Following the volume per atom of Ca2AsCl (P3m1) as the biaxial strain in the (0001) plane changes, up to the target value

Here the task is to find which biaxial strain in the (0001) plane gives Ca2AsCl (P3m1) a volume per atom of 29.0 Å³, within 0.1 Å³, and PBEsol calculations in Quantum ESPRESSO 7.5 do the work. We're limited here, because the only settings available for a run are -1.5, 0, +1.5 and +3 %.

Our opening run at +3 % yields 30.1 Å³. What we have so far is too high. Physics helps here: stretching a crystal usually gives it more volume. Following that, the next setting is +1.5 %, and it gives 29.6 Å³.

A straight line through the last two runs reaches the target at about −0.3 %. The nearest setting we can use is 0 %, and it gives 29.0 Å³. That result is within the tolerance, and the search ends.